Which of the crystals of space group R-3m that contain nitrogen meets a set Fermi velocity

This search looked for a Fermi velocity of 9.242 ×10⁵ m/s, within 0.200 ×10⁵ m/s, among 11 crystals of space group R-3m that contain nitrogen. The Fermi velocity was computed candidate by candidate with PW91 in SIESTA 5.4.2.

Values of mean nearest-neighbour distance for all candidates were available from earlier calculations and are tabulated below.

```
candidate  mean nearest-neighbour distance (Å)
Zr2CN                                    2.326
TiNbN2                                   2.152
ZrHfN2                                   2.274
NbMoN2                                   2.195
ZrNbN2                                   2.253
ZrWN2                                    2.223
In2SeN                                   2.593
ZrMoN2                                   2.235
HfNbN2                                   2.238
In2SN                                    2.543
In2TeN                                   2.669
```

Earlier results for crystals of space group R-3m that contain nitrogen showed that those with a larger mean nearest-neighbour distance mostly had a higher Fermi velocity. This trend guided the choice of candidates. The search began with Zr2CN, which gave 7.990 ×10⁵ m/s. The result lay below the target. The next candidate, In2SeN, had a larger mean nearest-neighbour distance (2.593 Å) and gave 9.218 ×10⁵ m/s. With this result inside the tolerance, the crystal was identified and no further candidates were examined. The search used two runs.